The question is which biaxial strain in the (100) plane gives ZrSiTe (P4/nmm) a mean nearest-neighbour distance of 2.761 Å, within 0.001 Å. It is answered by calculations with LDA, carried out in GPAW. Calculations are available only at the following settings: -0.5, 0, +0.5 and +1 %.

Starting at 0 %, the result is 2.756 Å.

It is known that stretching a crystal usually moves its atoms apart. With the current value too low, the next run therefore uses +0.5 % and returns 2.759 Å.

A linear estimate from the last two runs puts the target at about +0.83 %. The closest setting available is +1 %, and it gives 2.761 Å.

This value is acceptable, being within the tolerance, and the search concludes with three runs in all.